Task: find which of 8 crystals that contain cadmium has a band gap of 2.4 eV, within 0.1 eV. Band gap is calculated one candidate at a time with PBE in GPAW 26.7.0 with local orbitals. Geometries come from an earlier relaxation with PBEsol. Mean atomic mass is already known for each candidate:

```
candidate         mean atomic mass (u)
Cd2TeSe (R-3m)                     108
Cd2TeSe (P-4m2)                    108
Mg5Cd3S8 (P-42m)                    45
Cd2TeSe (P3m1)                     108
CdSnP2 (R3m)                        73
MgZnCd2F8 (Immm)                    39
CdSnAs2 (R3m)                       95
CdS (P6_3mc)                        72
```

For crystals that contain cadmium, earlier results link a higher mean atomic mass to a smaller band gap in most cases. This trend guides which candidate comes next.

Starting with MgZnCd2F8, the calculated band gap is 3.5 eV.

The result is above target. Next is CdS, with a higher mean atomic mass of 72 u, giving 1.2 eV.

The value is too low. Mg5Cd3S8, whose mean atomic mass is lower at 45 u, gives 2.4 eV.

The target is met within the tolerance, and this crystal ends the search.